# Which of the crystals of space group Cmmm that contain iridium has the formation energy we need

Here is the search for a formation energy of 0.3787 eV/atom, within 0.0400 eV/atom, among 15 crystals of space group Cmmm that contain iridium. The formation energy was calculated for one candidate at a time, with SevenNet-l3i5 in SevenNet. The table below gives the mean nearest-neighbour distance for each candidate, taken from earlier calculations.

```
candidate      mean nearest-neighbour distance (Å)
IrRuO4                                        1.98
Al8CoRh2IrRu4                                 2.58
Fe6Ni3Ir2Ru                                   2.48
CuIr                                          2.62
Al2CuIr                                       2.56
Co3IrSi8                                      2.32
AlCu2Ir                                       2.53
Ir3RuO8                                       1.98
NiIr                                          2.52
PtIr                                          2.72
Fe6Ni3IrRu2                                   2.48
IrSnO4                                        2.02
AgIr                                          2.74
MnAl4NiIr2                                    2.56
Al8Ni5Cu2Ir                                   2.51
```

Within crystals of space group Cmmm that contain iridium, earlier results point to a higher formation energy for those with a larger mean nearest-neighbour distance in most cases, so I used that as a guide.

IrRuO4 was calculated first and gave a formation energy of -0.8974 eV/atom.

Too low, so I moved to a crystal with a larger mean nearest-neighbour distance, namely CuIr (2.62 Å), which gave 0.1871 eV/atom.

Drawing a straight line through the two latest results gives about 2.73 Å for the mean nearest-neighbour distance. PtIr, at 2.72 Å, is the nearest of the remaining crystals, and its result was 0.1761 eV/atom.

The value for PtIr moved away from the target rather than towards it, a sign that the mean nearest-neighbour distance alone doesn't decide things. With the result too low, I turned to AgIr, which has a larger mean nearest-neighbour distance (2.74 Å), and obtained 0.3963 eV/atom.

So this is the crystal in question, and the search ended after four runs.